The target is a band gap of 1.34 eV for WS3 (P-42_1m), with a tolerance of 0.03 eV. Runs with GLLB-SC in GPAW are made at different values of the pressure until it is met. The crystal structures were relaxed beforehand with PBE+D3(BJ). Calculations are available only at 0, 0.5, 1 and 2 GPa.

The initial run is made at 1 GPa and gives 1.04 eV. This value is too low. One run does not show which way to move, so a second run is made at 2 GPa. It gives 0.79 eV. Drawing a straight line through the two latest points places the target near -0.20 GPa. The run is made at 0 GPa, the nearest available setting, and gives 1.34 eV. The target of 1.34 eV is thus met within the tolerance. The search ends after three runs.